Tuning the volume per atom of WMoO6 (P4/mmm) by pressure

This search concerns WMoO6 (P4/mmm): which pressure gives a volume per atom of 13.85 Å³, within 0.03 Å³? Each run is a PBE calculation in VASP. We can only run the calculations at 0, 2.5, 5, 7.5 and 10 GPa.

The first run, at 0 GPa, gives 14.01 Å³.

The current value is too high. From physics, pressure lowers the volume per atom. That points us to 2.5 GPa, and the run gives 13.86 Å³.

The value lies within the tolerance of the target, so no further runs are needed.